## Determination of the share of O replaced by H that yields a target lattice parameter c in BaTiO3 (Amm2)

This section determines the share of O replaced by H at which the lattice parameter c of BaTiO3 (Amm2) equals 5.6243 Å to within 0.0020 Å, using PBEsol calculations in VASP. The available runs are restricted to 0, 5.56, 8.33 and 16.67 %, and no intermediate settings can be computed.

The first run, at 0 %, gives 5.7064 Å. The search began at an extreme of the available settings. The value obtained there was too high, which leaves only settings on one side. Of these, 8.33 % is taken next and gives 5.6235 Å. With this result inside the tolerance, the search ends. Interpolation between the runs places the setting for exactly 5.6243 Å at about 8.25 %.